**Finding the pressure that sets the maximum atomic spin moment of MnPtSn (half-Heusler)**

The task is to find the pressure at which MnPtSn (half-Heusler) has a maximum atomic spin moment of 3.55 μB, within 0.01 μB. Each trial is a PW91 calculation in FLEUR. It should be borne in mind that the atomic positions and cell shapes come from a prior relaxation with PBEsol. Only the settings 0, 3, 6 and 12 GPa can be computed. Intermediate values are not available.

Starting at 0 GPa, the result is 3.62 μB. The opening run, at an extreme setting, gave too high a value. That leaves settings on a single side. Next is 3 GPa, with a result of 3.55 μB. The value is now close enough to 3.55 μB, and no further runs are needed.